The question here is which of 12 sheets that contain niobium has a work function of 5.16 eV, to within 0.04 eV. I calculated the work function of the candidates one after another with PBE, using GPAW. Table 1 lists the mean nearest-neighbour distance of each candidate, taken from earlier calculations.

| candidate | mean nearest-neighbour distance (Å) |
|---|---|
| TaNbTe2Se2 | 2.6736 |
| TaNbMo2S8 | 2.4341 |
| TaNb2Te6 | 2.7872 |
| Nb2MoSnS8 | 2.4619 |
| NbCrS4 | 2.3985 |
| NbMoS4 | 2.4376 |
| NbCrSe4 | 2.5274 |
| TaNb2S6 | 2.4583 |
| TaNbTe2SeS | 2.5893 |
| NbSnTe4 | 2.8377 |
| Nb3Se4 | 2.6289 |
| NbFeS4 | 2.3367 |

The choice of candidates was guided by earlier results for sheets that contain niobium, in which a larger mean nearest-neighbour distance was mostly accompanied by a smaller work function.

I started the search with NbSnTe4, whose work function came out as 5.01 eV. That is too low. Moving to a smaller mean nearest-neighbour distance, I calculated TaNb2Te6, whose mean nearest-neighbour distance is 2.7872 Å, and found 4.65 eV. The result for TaNb2Te6 moved away from the target, contrary to the rule of thumb, so the mean nearest-neighbour distance is evidently not all that matters. I continued the search nonetheless. With the result too low, I selected TaNbTe2SeS, which has a smaller mean nearest-neighbour distance of 2.5893 Å. It yielded 5.10 eV. A straight line through the last two results puts the target at a mean nearest-neighbour distance of about 2.5629 Å. Of the remaining candidates, NbCrSe4 comes closest, at 2.5274 Å, and it gave 5.17 eV. With 5.17 eV, NbCrSe4 lies within the tolerance of the target. The search took four runs.